Screening crystals that contain zinc for one particular longitudinal speed of sound

Here are 12 crystals that contain zinc. We want one whose longitudinal speed of sound comes to 2.980 km/s, within 0.060 km/s. Candidates are calculated one after another with PET-OMAD-S+D3(BJ) in UPET.

For each candidate, the mean nearest-neighbour distance comes from earlier calculations. They are listed below.

```json
[
  {"candidate": "Zn2SiGeAs4 (I-4)", "mean nearest-neighbour distance (Å)": 2.374},
  {"candidate": "ZnCd2Se3 (Imm2)", "mean nearest-neighbour distance (Å)": 2.480},
  {"candidate": "ZnCd2Te3 (Imm2)", "mean nearest-neighbour distance (Å)": 2.660},
  {"candidate": "ZnCd2S3 (Imm2)", "mean nearest-neighbour distance (Å)": 2.368},
  {"candidate": "ZnCu2SnSe2S2 (P1)", "mean nearest-neighbour distance (Å)": 2.299},
  {"candidate": "Zn5TeSeS3 (Imm2)", "mean nearest-neighbour distance (Å)": 2.359},
  {"candidate": "ZnHg2Te3 (Imm2)", "mean nearest-neighbour distance (Å)": 2.661},
  {"candidate": "Zn2BeSeS2 (I-4m2)", "mean nearest-neighbour distance (Å)": 2.229},
  {"candidate": "Zn3Te2S (P3m1)", "mean nearest-neighbour distance (Å)": 2.446},
  {"candidate": "ZnHgSe2 (P3m1)", "mean nearest-neighbour distance (Å)": 2.486},
  {"candidate": "Zn6TeSe3S2 (P3m1)", "mean nearest-neighbour distance (Å)": 2.374},
  {"candidate": "Zn5CdTe3Se3 (P3m1)", "mean nearest-neighbour distance (Å)": 2.494}
]
```

Past calculations on crystals that contain zinc point to a trend. A larger mean nearest-neighbour distance mostly comes with a lower longitudinal speed of sound. This guides the choice of candidates.

Starting with ZnCd2Se3, we get 3.785 km/s.

The result is too high. The next pick is ZnCd2Te3, with a larger mean nearest-neighbour distance of 2.660 Å. It returns 3.390 km/s.

That is too high, so the next candidate should have a larger mean nearest-neighbour distance. The choice is ZnHg2Te3, whose mean nearest-neighbour distance is 2.661 Å. It gives 2.954 km/s.

The result falls within the tolerance. This is the crystal the search set out to find.